The lattice parameter c of Th2P2SeS (P2_1/m) is to be brought to 8.2301 Å, within 0.0040 Å. The required pressure is found by runs with MACE-MPA-0, done in MACE. Calculations can be carried out at 0, 1, 2, 3 and 4 GPa, and at no other settings.

The starting point is 0 GPa. There, 8.3050 Å is found. The present value is too high. The side to search is set by a known relation: pressure usually shortens the lattice parameters. Accordingly 1 GPa is used. It yields 8.2866 Å. By a linear estimate, about 4.1 GPa is needed. This is rounded to 4 GPa. There, 8.2327 Å is obtained. The tolerance is met, so no further runs are needed.